## Tuning the maximum atomic spin moment of HfTiCrN3 (P3m1) by biaxial strain in the (0001) plane

At which biaxial strain in the (0001) plane does the maximum atomic spin moment of HfTiCrN3 (P3m1) reach 2.00 μB, within 0.01 μB? We answered this with calculations using PBE in VASP. The available runs are restricted to -2, -1, 0, +1 and +2 %, and intermediate settings were not computed.

The search began at 0 %, where the value is 2.17 μB.

The value is above the target, but a single run gives no direction, so we tried +1 % next and obtained 2.11 μB.

A linear estimate from the last two runs points to about +2.8 %. We used +2 %, as near to this as possible, and found 2.00 μB.

The target, 2.00 μB, is thus reached within the tolerance after three runs, and the search ends.